Reaching a set mean nearest-neighbour distance in SiC (zinc blende) by varying the share of Si replaced by Ge

Goal: find the share of Si replaced by Ge at which SiC (zinc blende) has a mean nearest-neighbour distance of 1.918 Å (±0.003 Å). All runs used PBE in Quantum ESPRESSO. Runs are only available at 0, 25, 50, 75 and 100 %.

A first run at 75 % gives 1.940 Å. That is too high, and one run doesn't tell which way to go, so I tried 50 %: 1.926 Å. A straight line through the last two runs reaches the target at about 36 %. The nearest available setting is 25 %, which gives 1.911 Å. So the search ends without a match. Between neighbouring settings 25 % and 50 % the result passes 1.918 Å, but neither is close enough. Best is 25 %, giving 1.911 Å. Interpolating linearly, 1.918 Å would be reached at about 37 %.